Screening of crystals of space group C222 for a set formation energy

The aim is to find, among 12 crystals of space group C222, one with a formation energy of −0.5504 eV/atom, within 0.1000 eV/atom. Candidates are calculated one at a time with SevenNet-l3i5 in SevenNet.

Each candidate's mean nearest-neighbour distance, known from earlier calculations, is given in the following table.

| candidate | mean nearest-neighbour distance (Å) |
|---|---|
| Ta2NbSi6 | 2.58 |
| ZrTi3Se8 | 2.55 |
| Si4Ge6SnPb | 2.48 |
| Zr2GeO6 | 1.85 |
| HfSi3O8 | 1.82 |
| ZrTi3O8 | 1.96 |
| Zr2HfTiS8 | 2.48 |
| ZrTi3S8 | 2.42 |
| AgAuPb8 | 3.01 |
| ZnBe2Cl6 | 2.06 |
| TiSi3O8 | 1.80 |
| Si2GeO6 | 1.64 |

The choice is guided by earlier results for crystals of space group C222: those with a larger mean nearest-neighbour distance mostly have a higher formation energy. First, TiSi3O8 is calculated, giving −2.6123 eV/atom. Since the result is too low, Ta2NbSi6 is chosen for its larger mean nearest-neighbour distance (2.58 Å). It gives −0.5041 eV/atom. Here the result falls within the tolerance, identifying this crystal as the one looked for.